To identify, among 10 crystals with the Heusler structure, a crystal with a shear modulus of 68 GPa to within 2 GPa, LDA calculations in Quantum ESPRESSO are carried out for one candidate after another. The volume per atom of every candidate is already known from previous calculations. The values are as follows.

| candidate | volume per atom (Å³) |
|---|---|
| LiIn2Ir | 16.1 |
| LiAg2Ge | 15.0 |
| ScAlCu2 | 13.8 |
| Mg2AgSb | 20.1 |
| TaInNi2 | 13.7 |
| LiIn2Rh | 15.9 |
| LiAl2Ru | 13.0 |
| TaNi2Pb | 14.5 |
| LiCo2Ge | 10.2 |
| TiInAg2 | 16.9 |

Earlier results for crystals with the Heusler structure show that those with a larger volume per atom mostly have a lower shear modulus, and this guides the choice of candidate.

1. The calculation for Mg2AgSb, the first candidate, yields 23 GPa.
2. Being too low, the result points towards a smaller volume per atom. The choice falls on LiIn2Rh (15.9 Å³), which gives 45 GPa.
3. The next candidate, TaInNi2, has a smaller volume per atom, namely 13.7 Å³, since the last result was too low. Its value is 63 GPa.
4. Of the candidates not yet calculated, LiAl2Ru, with a volume per atom of 13.0 Å³, lies nearest to the linear estimate of 13.1 Å³. It gives 67 GPa.

This is the crystal that was sought, and the search ends after four runs.